# Looking among crystals with the Heusler structure that contain nickel for one with a given elastic constant C12

Here the task is to pick, out of 12 crystals with the Heusler structure that contain nickel, one whose elastic constant C12 is 119.74 GPa, within 4.00 GPa. Each candidate is run separately with MACE-MPA-0 in MACE. From earlier calculations, the formation energy of each candidate is already known:

| candidate | formation energy (eV/atom) |
|---|---|
| Ni2CuSn | −0.14 |
| AlNi2W | −0.12 |
| TiZn2Ni | −0.22 |
| Ni2AuSn | −0.11 |
| NbNiMo2 | 0.23 |
| Ni2AgGe | 0.00 |
| Ni2AgSn | −0.04 |
| MgNi2Sn | −0.28 |
| ScZn2Ni | −0.31 |
| Al2CoNi | −0.61 |
| MnNi2Sb | −0.14 |
| Co2NiSn | 0.07 |

The choice is guided by a trend seen in earlier results for crystals with the Heusler structure that contain nickel: a higher formation energy mostly goes with a higher elastic constant C12.

1. The first candidate is Co2NiSn, and its elastic constant C12 comes out as 178.20 GPa.
2. To bring the value down, MgNi2Sn is next, as its formation energy is lower (−0.28 eV/atom). The result is 101.58 GPa.
3. From a linear estimate, the target should be near a formation energy of −0.20 eV/atom. Among the remaining crystals, TiZn2Ni (−0.22 eV/atom) is closest and gives 117.17 GPa.

With that, the search is over, since this crystal meets the target within tolerance.